Calculations with PET-OMat-S+D3(BJ) in UPET are used to find at which strain along [001] under uniaxial stress the density of AlGaBi2 (P-4m2) comes to 6.599 g/cm³, within 0.004 g/cm³. The choice of setting is limited to -2, -1, 0, +1 and +2 %.

At -2 %, the first run gives 6.649 g/cm³. The value so far is too high. Since stretching a crystal usually lowers its density, the next setting is -1 %. It gives 6.627 g/cm³. A straight line through the last two runs reaches the target at about +0.3 %. The nearest available setting is 0 %. It gives 6.607 g/cm³. That moved toward the target but fell short. At +1 %, further on, the result is 6.586 g/cm³. 0 % and +1 % are neighbours, and the target of 6.599 g/cm³ falls between their results. Neither is within the tolerance. No setting meets the target. The nearest result is 6.607 g/cm³, from 0 %. Linear interpolation puts the target at about +0.4 %.